This search looks for the share of Te replaced by Se that brings the mean nearest-neighbour distance of BiSbTe3 (single layer) to 3.04 Å within 0.01 Å, using VASP with PBEsol. The set of settings that can be run is fixed to 0, 33.3, 50, 83.3 and 100 %.

Running at 33.3 % first, we obtain 2.92 Å.

Too low so far. A second run at 50 % will show which direction to take, and it gives 2.89 Å.

We reverse the direction of the search and run at 0 %. There the value is 3.04 Å.

The result falls within the tolerance, which completes the search.